Target: a maximum zone-centre phonon frequency without LO shift of 452.8 cm⁻¹ for MoS2 (single layer), with a tolerance of 1.0 cm⁻¹. We vary the biaxial strain in its plane and calculate each case with PBE in Quantum ESPRESSO 7.5. The available runs are at 0, +1.2, +2.4 and +3.6 % only.

We start at +3.6 % and get 439.6 cm⁻¹. The first run used a setting at the end of the range. Its result was too low. Only settings on one side remain. The next run uses +1.2 %. It gives 452.8 cm⁻¹. The result matches 452.8 cm⁻¹ within the tolerance, which ends the search after two runs.